## Which of the films with (001) faces has the wanted electron affinity

Which of 11 films with (001) faces has an electron affinity of 2.1 eV, within 0.1 eV? Calculations in VASP with PBE answer this, one candidate after another. For each candidate, earlier calculations provide the band gap. The table collects these values.

```
candidate     crystal structure                    film  band gap (eV)
SnS2(001)                 Fd-3m                  13.2 Å            0.8
MgS(001)              rock salt                  15.7 Å            2.8
Si2Ge(001)                 C2/c        12.9 Å, H-capped            0.7
ZrO2(001)                     –  14 Å, O at the surface            3.1
In2MoO6(001)           P4_2/mnm                  19.3 Å            1.1
Al4SiO8(001)               C2/m                   7.4 Å            2.3
LaLuO3(001)              P2_1/m                  13.3 Å            2.7
MgH2(001)                rutile                  12.0 Å            3.4
HfSnO4(001)              P2_1/c                   8.1 Å            2.2
Si(001)                 diamond        12.2 Å, H-capped            1.1
VMnO4(001)               P2_1/c                   7.3 Å            0.3
```

We use a rule from earlier results for films with (001) faces. In these crystals, the electron affinity mostly falls as the band gap rises. So a larger band gap points to a smaller electron affinity.

1. The search begins with ZrO2(001), which gives 2.8 eV.
2. This result is too high. A crystal with a larger band gap is tried next. That is MgH2(001), with a band gap of 3.4 eV. It gives 2.1 eV.

The value meets the target of 2.1 eV. The search ends with this crystal.